Screening of crystals of three elements for effective electron mass

Among 14 crystals of three elements, a crystal is sought whose effective electron mass equals 0.340 mₑ, within 0.020 mₑ. Each candidate is calculated in turn with PBEsol in GPAW. Values of the minimum direct gap, taken from earlier calculations, are shown for every candidate in the table.

| candidate | structure | minimum direct gap (eV) |
|---|---|---|
| AlGa2As3 | Cm | 0.726 |
| CsCaBr3 | cubic perovskite | 4.644 |
| SiCO4 | P321 | 5.857 |
| SiCO4 | F-43m | 5.838 |
| ScInN2 | Pmm2 | 1.392 |
| SiGeO4 | Fmmm | 3.732 |
| SiGe2Sn | I-42d | 0.408 |
| Zn3HgSe4 | Cm | 0.495 |
| Ca2Br3Cl | Pm | 4.482 |
| Cs2HgBr4 | P2_1 | 2.396 |
| TaAgO3 | cubic perovskite | 2.128 |
| CaZn2As2 | P-3m1 | 0.448 |
| CaAl2Se4 | I-4 | 2.905 |
| SnSiO4 | C2/c | 2.607 |

Earlier results for crystals of three elements show that those with a larger minimum direct gap mostly have a larger effective electron mass, and this guides the choice.

1. The first candidate is Ca2Br3Cl, with a calculated effective electron mass of 0.720 mₑ.
2. Since the result exceeds the target, the next candidate is ScInN2, with a smaller minimum direct gap of 1.392 eV. Its result is 0.309 mₑ.
3. According to a linear estimate from the last two results, the target corresponds to a minimum direct gap of about 1.625 eV. The nearest remaining candidate is TaAgO3, at 2.128 eV, which yields 0.324 mₑ.

The result matches the target of 0.340 mₑ within the tolerance, so this is the crystal that was looked for.